We ask at which pressure the volume per atom of GaCuO2 (R-3m) reaches 10.633 Å³, within 0.050 Å³, and answer this with calculations using PBEsol in VASP. We restrict the runs to 0, 5, 10, 15 and 20 GPa, and no intermediate settings are computed.

A first run at 0 GPa returns 10.941 Å³. The value so far is too high. Since pressure lowers the volume per atom, the search moves to 10 GPa, which gives 10.343 Å³. The linear estimate from the last two runs points to about 5.2 GPa. We run the nearest available setting, 5 GPa, and obtain 10.622 Å³. This is within the tolerance of the target value, so the search ends.